### Finding the share of Sn replaced by Bi at which SnSe (rock salt) reaches a target distance to the site's neighbours

We sought the share of Sn replaced by Bi at which the distance to the site's neighbours of SnSe (rock salt) reaches 2.9827 Å, within 0.0009 Å, using PBEsol calculations in VASP. Only the settings 0, 6.25, 12.5 and 25 % are accessible in the present set of runs.

A first calculation at 25 % results in 2.9941 Å. 12.5 % was tried next, because the first run, made at the end of the range of settings, gave a value that was too high and left candidates on one side only. It gave 2.9922 Å. Moving further in the same direction, to 6.25 %, yields 2.9827 Å. No further settings were tried, as this value falls within the tolerance. The search thus required three runs.